### Picking a crystal by elastic constant C33 among crystals of three elements

I wanted one of 10 crystals of three elements with an elastic constant C33 of 57.2 GPa, within 1.0 GPa. The candidates were calculated one by one with rVV10 in the unnamed plane-wave code.

For each candidate, the volume per atom is already available from earlier calculations:

```
candidate  structure  volume per atom (Å³)
SeCO             R3m                  22.3
PtSO            P3m1                  14.8
GeBiTe3        P-31m                  34.9
Sb2TeSe2        R-3m                  30.1
Sn3I5Br         P3m1                  40.4
Ge3I5Br         P3m1                  35.5
Pb3I5Br         P3m1                  41.7
In2TeSe          R3m                  33.7
V2Pd3S8        P-3m1                  23.0
PTeI            P3m1                  30.6
```

The earlier results for crystals of three elements point to a trend: a larger volume per atom mostly goes along with a lower elastic constant C33. That's what guides the choice here. Starting with GeBiTe3, the calculated elastic constant C33 is 30.7 GPa. Too low means going to a smaller volume per atom. For SeCO (volume per atom 22.3 Å³) the result is 42.8 GPa. That's too low, so next is a crystal with a smaller volume per atom: PtSO, at 14.8 Å³. It gives 67.7 GPa. After three runs, I have to report that the search came up empty. The results and the search rule both point to a volume per atom somewhere between 14.8 Å³ and 22.3 Å³, and there's no untried candidate in that interval. PtSO's value of 67.7 GPa was the nearest we got.